**Search among crystals of space group I-4m2 for a crystal with a prescribed Young's modulus**

We sought which of 12 crystals of space group I-4m2 has a Young's modulus of 74 GPa, within 5 GPa, calculating the Young's modulus one candidate at a time with PBEsol in GPAW 26.7.0. Earlier calculations provide the mean nearest-neighbour distance for every candidate, as summarized below.

```
candidate  mean nearest-neighbour distance (Å)
Al2InAs2P                                2.458
In3As2N                                  2.426
KMnCuS2                                  2.579
Al2InP2N                                 2.203
KLiZnTe2                                 2.902
KLiCdTe2                                 3.015
Mg3Te2Se                                 2.689
Lu2VPO8                                  1.735
KLiHgTe2                                 3.030
ZrHfS4                                   2.513
ScTaO4                                   1.991
Al2BSbAs2                                2.358
```

For crystals of space group I-4m2, earlier results indicate that the Young's modulus is mostly lower where the mean nearest-neighbour distance is larger. We use this to guide the choice.

A first calculation for KLiZnTe2 gives 29 GPa.

Since the result falls short of the target, we moved to a smaller mean nearest-neighbour distance and calculated ZrHfS4 (2.513 Å), obtaining 71 GPa.

With this result, the search has found the crystal it was looking for, after two runs.